### Tuning the density of Li8GeO6 (R-3) by biaxial strain in the (0001) plane

Calculations with PET-OMat-S+D3(BJ), carried out in UPET 0.3.1, are used to find the biaxial strain in the (0001) plane that brings the density of Li8GeO6 (R-3) to 3.19 g/cm³, within 0.01 g/cm³. Of all possible settings, only -0.8, 0, +0.8 and +1.6 % are covered by calculations.

The search begins at +0.8 %, with a result of 3.12 g/cm³.

So far the result is too low, and stretching a crystal usually lowers its density. The search therefore moves to -0.8 %, which gives 3.19 g/cm³. With that, the result lies within the tolerance, and the search stops after two runs.